Calculations with r2SCAN in VASP are used to search 11 films with (010) faces that contain tellurium for one whose ionisation energy comes to 5.16 eV, allowing a deviation of 0.02 eV, with one candidate calculated at a time.

As a starting point, the table below collects the mean nearest-neighbour distance of each candidate, as obtained in earlier calculations.

<table>
<tr><th>candidate</th><th>crystal structure</th><th>film</th><th>mean nearest-neighbour distance (Å)</th></tr>
<tr><td>GaInTeS2(010)</td><td>Imm2</td><td>7.5 Å</td><td>2.431</td></tr>
<tr><td>Cd2HgTe2S(010)</td><td>Imm2</td><td>8.9 Å</td><td>2.657</td></tr>
<tr><td>Pb4Te2SeS(010)</td><td>C2/m</td><td>11.0 Å</td><td>2.946</td></tr>
<tr><td>Zn5HgTe6(010)</td><td>Cm</td><td>19.5 Å</td><td>2.640</td></tr>
<tr><td>ZnInAgTe3(010)</td><td>Cm</td><td>6.7 Å</td><td>2.663</td></tr>
<tr><td>GeSnTe2(010)</td><td>Cm</td><td>8.6 Å</td><td>2.827</td></tr>
<tr><td>Ag4TeSe(010)</td><td>Pc</td><td>4.3 Å</td><td>2.552</td></tr>
<tr><td>Zn5TeSeS3(010)</td><td>Imm2</td><td>7.9 Å</td><td>2.342</td></tr>
<tr><td>ZnHg2Te3(010)</td><td>Imm2</td><td>13.8 Å</td><td>2.702</td></tr>
<tr><td>ZnCdHgTe3(010)</td><td>Imm2</td><td>4.5 Å</td><td>2.678</td></tr>
<tr><td>LaAsTe(010)</td><td>Pnma</td><td>4.1 Å</td><td>2.776</td></tr>
</table>

Earlier results for films with (010) faces that contain tellurium show that those with a larger mean nearest-neighbour distance mostly have a lower ionisation energy, and this trend guides the choice of candidates. For the first candidate, GaInTeS2(010), the result is 5.38 eV. The result is too high, so a candidate with a larger mean nearest-neighbour distance is needed, and Ag4TeSe(010), at 2.552 Å, gives 5.24 eV. From a straight line through the last two results, the target should correspond to a mean nearest-neighbour distance of roughly 2.621 Å, and the nearest remaining candidate, Zn5HgTe6(010) with 2.640 Å, gives 5.28 eV. Against the rule of thumb, Zn5HgTe6(010) takes the value further from the target, so the mean nearest-neighbour distance evidently does not decide the outcome on its own. The search goes on from here. With the value too high, the next choice is ZnHg2Te3(010), which has a larger mean nearest-neighbour distance of 2.702 Å and gives 5.17 eV. It follows that this is the crystal being looked for, found after four runs.